## Locating the pressure at which Ir2Si (P6_3/mmc) attains a given mean nearest-neighbour distance

For Ir2Si (P6_3/mmc), the question is which pressure brings the mean nearest-neighbour distance to 2.492 Å, within 0.002 Å. This is answered by calculations with PBEsol in VASP. Runs are limited to 0, 5, 10 and 20 GPa, and no intermediate settings are available.

The initial calculation at 0 GPa yields 2.504 Å. Physically, pressure usually brings the atoms closer together. As the value so far is too high, the next run was made with 10 GPa, which yields 2.479 Å. The last two results define a straight line that meets the target at about 4.8 GPa. At 5 GPa, the nearest setting available, the value is 2.491 Å. With this, the target of 2.492 Å is met within the tolerance, and the search stops here.